The goal is the biaxial strain in the (001) plane that brings the mean nearest-neighbour distance of Ba2CuAg3O4 (C2/m) to 2.0934 Å, with a tolerance of 0.0010 Å. The runs use r2SCAN in VASP. Only the settings -1.2, 0, +1.2 and +2.4 % are available for runs.

A first run at +1.2 % returns 2.1036 Å. The current result is too high, and stretching a crystal usually moves its atoms apart. The next run therefore uses 0 % and yields 2.0966 Å.

The last step moved in the right direction but not far enough, so the next run goes further, to −1.2 %. It gives 2.0905 Å. Both neighbouring settings, −1.2 % and 0 %, miss the tolerance, although their results lie on either side of the target of 2.0934 Å. Of the two, −1.2 % is closer, with 2.0905 Å. A linear estimate puts the target at about −0.6 %.